### Finding a target effective electron mass among crystals of four elements

I am searching 8 crystals of four elements for an effective electron mass of 0.11 mₑ, within 0.02 mₑ, calculating one candidate at a time with GLLB-SC in GPAW. All geometries come from an earlier relaxation with r2SCAN. I collected the band gap of the candidates from earlier calculations:

| candidate | band gap (eV) |
|---|---|
| GaAgSeS (I2_12_12_1) | 1.8 |
| AgCNO (R3m) | 3.9 |
| BeCd2SeS2 (Imm2) | 2.9 |
| Y2Al3BN6 (Cm) | 3.9 |
| MgZnSeS (P3m1) | 3.4 |
| Cd4TeSe2S (Pmm2) | 1.1 |
| AlGa3As3P (Cm) | 1.7 |
| MgCdHgTe3 (P3m1) | 0.8 |

I go by a trend among crystals of four elements: a larger band gap usually comes with a larger effective electron mass. I started with Y2Al3BN6 and got 0.49 mₑ. Above target. Next candidate: GaAgSeS, band gap 1.8 eV, which is smaller. It gives 0.14 mₑ. The linear estimate from the last two results is a band gap of about 1.6 eV. The closest remaining candidate is AlGa3As3P, at 1.7 eV, which gives 0.10 mₑ. Close enough to 0.11 mₑ. This is the one.